The aim is to find, among 13 films that contain tantalum, a crystal whose density of states near the Fermi level is 0.367 states/eV per atom to within 0.020 states/eV per atom. Candidates are calculated one after another using r2SCAN in the unnamed code. For each candidate, the mean nearest-neighbour distance has already been calculated. These values are as follows.

| candidate | crystal structure | film | mean nearest-neighbour distance (Å) |
|---|---|---|---|
| TiTaSi2Ge2(100) | C2 | 10.6 Å | 2.561 |
| TaAsP(010) | C2/m | 8.3 Å | 2.441 |
| Ta3CN2(010) | Cm | 8.9 Å | 2.133 |
| HfTa2C3(001) | Immm | 9.6 Å | 2.201 |
| TaNbAsP(100) | Imm2 | 8.4 Å | 2.493 |
| Ta8Co(110) | I4/mmm | 20.3 Å | 2.743 |
| ZrTaC2(010) | C2/m | 4.8 Å | 2.183 |
| Ta2NbC3(10-10) | P-3m1 | 5.5 Å | 2.036 |
| TiTaCN(11-20) | R3m | 6.1 Å | 2.048 |
| TaW3Mo(010) | Fmm2 | 6.7 Å | 2.708 |
| TiTaSi4(100) | Amm2 | 5.3 Å | 2.477 |
| TaCo3(111) | Cu3Au type | 6.2 Å | 2.494 |
| TaW6(010) | Fmmm | 11.2 Å | 2.709 |

For films that contain tantalum, previous results indicate that the density of states near the Fermi level is mostly higher where the mean nearest-neighbour distance is larger. The choice of candidates is guided accordingly. The first candidate is TiTaSi2Ge2(100), with a density of states near the Fermi level of 0.453 states/eV per atom. Since the value exceeds the target, the next candidate has a smaller mean nearest-neighbour distance. This is TaNbAsP(100) (2.493 Å), which yields 0.602 states/eV per atom. The result for TaNbAsP(100) moved away from the target, contrary to the rule of thumb, so mean nearest-neighbour distance is not all that matters. The search continues. Being too high, the last result points to a smaller mean nearest-neighbour distance. ZrTaC2(010), with 2.183 Å, is calculated next and gives 0.378 states/eV per atom. This crystal therefore meets the requirement, and the search concludes after three runs.